At which pressure does the lattice parameter b of HfTi2Pb3O9 (Cmmm) reach 16.816 Å, within 0.020 Å? I answer this with r2SCAN calculations in the unnamed plane-wave code. I can only run the calculations at 0, 3, 6 and 12 GPa, so the answer must be picked from these settings.

Starting at 0 GPa, I obtain 16.968 Å. With the value too high, I look at what we know: pressure usually shortens the lattice parameters. This points me to 3 GPa, and that run gives 16.870 Å. According to a linear estimate from the last two runs, about 4.7 GPa should hit the target. The nearest available choice is 6 GPa. It yields 16.782 Å. Neither 3 GPa nor 6 GPa gives a result within the tolerance, although they are neighbours and 16.816 Å lies between their results. There is no setting in between to try. The closest is 6 GPa, at 16.782 Å, and a straight line between the two results suggests about 4.8 GPa.